Our aim is to find the pressure at which ScInN2 (R-3m) has a mean nearest-neighbour distance of 2.2672 Å, within 0.0020 Å. To this end we carry out a series of MACE-MPA-0 calculations in MACE. Here the choice is limited: a run can be performed at 0, 4, 8 and 12 GPa, and at no other setting.

At 0 GPa, the first calculation gives a value of 2.2835 Å. So far the result is too high. Physics tells us that pressure usually brings the atoms closer together, and following that hint we move to 4 GPa, where the value comes out at 2.2665 Å.

This meets the target of 2.2672 Å within the tolerance, which brings the search to an end. By interpolation between the runs, we can place the exact value of 2.2672 Å at roughly 3.84 GPa.